The question is at which strain along [11-20] under uniaxial stress the volume per atom of MgCo6Ge6 (P6/mmm) equals 12.93 Å³, to within 0.01 Å³. It is answered by PBEsol calculations carried out in VASP 6.6.1. Runs are available only at the following settings: 0, +1.2, +2.4 and +3.6 %.

First run: setting 0 %, result 12.66 Å³. The current result is too low. It is known that stretching a crystal usually gives it more volume. Accordingly, +2.4 % is chosen next. Result: 12.84 Å³. The last two results, joined by a straight line, put the target near +3.6 %. The run is made at +3.6 %, the closest available setting, and gives 12.93 Å³. This value lies within the tolerance around the target of 12.93 Å³, so the search stops here.